## Search among crystals of four elements for a target effective electron mass

A crystal with an effective electron mass of 0.495 mₑ, within 0.060 mₑ, is sought among 8 crystals of four elements. One candidate at a time is calculated with vdW-DF-C09 in SIESTA. Structure relaxation had been done separately with rev-vdW-DF2. We list the minimum direct gap of the candidates in the table below. The values are taken from earlier calculations.

\begin{tabular}{lr}
\hline
candidate & minimum direct gap (eV) \\
\hline
GeSnBi4Te8 (C2/m) & 0.433 \\
Sr2TaBiO6 (Pmm2) & 2.125 \\
WMo3Te5Se3 (P3m1) & 0.546 \\
TaSn2BiO6 (Pmm2) & 1.668 \\
W2Mo2TeSe7 (P3m1) & 0.843 \\
Ca2TaBiO6 (Pmm2) & 1.931 \\
Ba2TaBiO6 (Pmm2) & 2.214 \\
GaB3P2N2 (R3m) & 1.106 \\
\hline
\end{tabular}

For crystals of four elements, earlier results link the minimum direct gap to the effective electron mass. Those with a larger minimum direct gap mostly have a larger effective electron mass. The search makes use of this trend.

1. Starting with TaSn2BiO6, the result is 0.577 mₑ.
2. The result is above the target. A smaller minimum direct gap is chosen next: GaB3P2N2, with 1.106 eV, which gives 0.495 mₑ.

This value is within the tolerance. The search ends with this crystal, after two runs.